A crystal with a mean nearest-neighbour distance of 2.4137 Å (tolerance 0.0400 Å) is sought among 14 crystals of space group Pmm2 that contain nitrogen. Each candidate is calculated in turn, using GFN1-xTB in tblite. Known mean atomic masses of the candidates:

```
candidate  mean atomic mass (u)
GaB3AsN3                  27.39
Ga3InSbN3                 60.97
GaB3PN3                   21.89
InB7P4N4                  23.15
Al6As4PN                  42.21
GaIn3As3N                 81.62
B3SbN4                    26.28
B8AsPN6                   17.28
B2PN                      16.65
In6As4PN                  86.13
GaB7P4N4                  20.33
HfTi3C2N2                 46.77
Al4As3N                   43.34
B4P3N                     18.77
```

Earlier results for crystals of space group Pmm2 that contain nitrogen show that those with a higher mean atomic mass mostly have a larger mean nearest-neighbour distance. This trend, which holds for crystals of space group Pmm2 that contain nitrogen, was used to guide the choice.

For GaB3PN3, taken first, the mean nearest-neighbour distance is found to be 1.5640 Å. Too low. Next is GaIn3As3N, whose mean atomic mass is higher (81.62 u). Result: 2.4231 Å. This crystal is the one sought, and the search ends here.